The formation energy across crystals of space group C2/m that contain germanium: finding a match

The task is to find, among 11 crystals of space group C2/m that contain germanium, a crystal whose formation energy is -0.148 eV/atom to within 0.010 eV/atom. Each candidate is calculated in turn with r2SCAN, using GPAW 26.7.0. For every candidate the volume per atom is known from earlier calculations, and the table below summarises these values.

```
candidate   volume per atom (Å³)
Na6ZnGe2                   24.78
ZrTi2MoGe4                 17.77
Ta6WGe7                    17.57
Ge6TeSe5                   23.29
Ge3SnS4                    21.01
Ge3Te2Se                   24.91
Ge3SnTe4                   27.85
Ge3SnO8                     9.97
Ge3SnSe4                   23.44
W3Si4Ge2                   14.01
W3MoSi6Ge2                 13.86
```

Since earlier results for crystals of space group C2/m that contain germanium show that those with a larger volume per atom mostly have a higher formation energy, we let the volume per atom guide our choice. The first candidate is Ge3SnSe4, and the calculation gives -0.202 eV/atom. Too low. A crystal with a larger volume per atom should bring us closer, so we try Na6ZnGe2 with 24.78 Å³, which gives -0.148 eV/atom. This matches the target of -0.148 eV/atom, so the search stops after two runs.